Which of 11 crystals that contain zinc has a band gap of 1.509 eV, within 0.070 eV? Calculations with PBE0 in VASP 6.6.1, one candidate at a time, can find out. Before these calculations, the crystal structures had been relaxed with PBEsol. The table below lists the mean atomic mass of each candidate, known beforehand.

```
candidate             mean atomic mass (u)
ZnCd3Te4 (P-43m)                     114.1
ZnPbO2 (P4/nmm)                       76.1
ZnCd2SeS2 (P3m1)                      72.2
ZnHgSeS (R3m)                         94.3
LiZnN (half-Heusler)                  28.8
InGaZnO4 (R3m)                        44.8
Zn4TeSeS2 (P3m1)                      66.5
Zn3BeTe4 (R3m)                        89.4
LiZnP (half-Heusler)                  34.4
HgZnTe2 (P6_3mc)                     130.3
Zn2Cd2Hg2Se3S3 (Pm)                   90.8
```

Guided by earlier results for crystals that contain zinc, the search relies on the finding that those with a higher mean atomic mass mostly show a smaller band gap.

1. Starting with ZnCd2SeS2, the calculation gives 2.927 eV.
2. Above the target, then. Next in line is HgZnTe2, chosen for its higher mean atomic mass of 130.3 u, and it gives 1.504 eV.

This is the crystal the search was looking for, found after two runs.